This section asks what biaxial strain in the (0001) plane brings the mean nearest-neighbour distance of LiAlO2 (R-3m) to 1.9563 Å. A tolerance of 0.0010 Å applies, and the calculations use PBEsol in VASP. The accessible settings are limited to -1, -0.5, 0, +0.5 and +1 %.

The first setting tried is 0 %. It gives 1.9616 Å. The value so far is too high. It is known that stretching a crystal usually moves its atoms apart. The next run therefore uses -1 %, which gives 1.9506 Å. A linear estimate based on the two most recent runs gives about -0.48 %. The nearest setting available is -0.5 %, and the result there is 1.9561 Å. This result is within the tolerance. No further run is needed.

All runs discussed so far are collected in the following table, in the order of their execution.

| strain (%) | mean nearest-neighbour distance (Å) |
|---|---|
| 0 | 1.9616 |
| -1 | 1.9506 |
| -0.5 | 1.9561 |